Among 11 films with (11-20) faces, one with a net spin moment per atom of 1.66 μB within 0.05 μB is sought. Candidates are calculated one after another using PBE in VASP 6.6.1. The table below lists the mean nearest-neighbour distance of each candidate, taken from earlier calculations.

```
candidate,crystal structure,film,mean nearest-neighbour distance (Å)
MgNiO2(11-20),R-3m,7.5 Å,2.032
Ni(11-20),hcp,5.0 Å,2.403
Ta5V2N7(11-20),–,"10 Å, V at the surface",2.138
Co2Ir(11-20),CdI2 type,5.3 Å,2.390
GdInN2(11-20),R-3m,5.2 Å,2.254
MnFeSe2(11-20),P-3m1,3.8 Å,2.514
KGdSeO(11-20),R3m,7.7 Å,2.454
CoNiPd(11-20),P3m1,3.9 Å,2.404
Ni2Cu(11-20),CdI2 type,6.3 Å,2.417
MnZnTeO(11-20),P3m1,5.9 Å,2.117
MnSb(11-20),NiAs type,6.1 Å,2.710
```

Among films with (11-20) faces, a larger mean nearest-neighbour distance has in earlier results mostly gone together with a larger net spin moment per atom, and the selection follows this relation.

The first candidate is Ta5V2N7(11-20), with a net spin moment per atom of 0.23 μB.

The value lies below the target. The search therefore moves to MnFeSe2(11-20), with a larger mean nearest-neighbour distance of 2.514 Å, and obtains 2.04 μB.

By a linear estimate, the target corresponds to a mean nearest-neighbour distance of about 2.435 Å. Ni2Cu(11-20), whose mean nearest-neighbour distance of 2.417 Å is nearest among the remaining candidates, yields 0.41 μB.

Following a straight line through the two most recent results leads to a mean nearest-neighbour distance near 2.491 Å. The next candidate is therefore KGdSeO(11-20), at 2.454 Å, giving 1.75 μB.

The search ended without a match. The results so far and the rule that guided the search place the wanted crystal at a mean nearest-neighbour distance between 2.417 Å and 2.454 Å, but none of the untried candidates lies in that range. The closest result was that of KGdSeO(11-20), at 1.75 μB.